### The pressure at which LaS (rock salt) reaches a given density

The runs below search for the pressure that gives LaS (rock salt) a density of 5.94 g/cm³, allowing 0.02 g/cm³ either way. They were done with PBEsol in Quantum ESPRESSO. The settings covered by the runs are 0, 2, 4 and 6 GPa. No other settings can be checked with this data.

The search starts at 0 GPa, where the result is 5.80 g/cm³. At this point the value is too low. The search continues on the side given by the fact that pressure raises the density, which leads to 4 GPa and a result of 6.04 g/cm³. Following a straight line through the two most recent runs, the target would be met at roughly 2.3 GPa. At 2 GPa, the nearest setting, the result is 5.93 g/cm³. This is within the tolerance, and the search ends after three runs.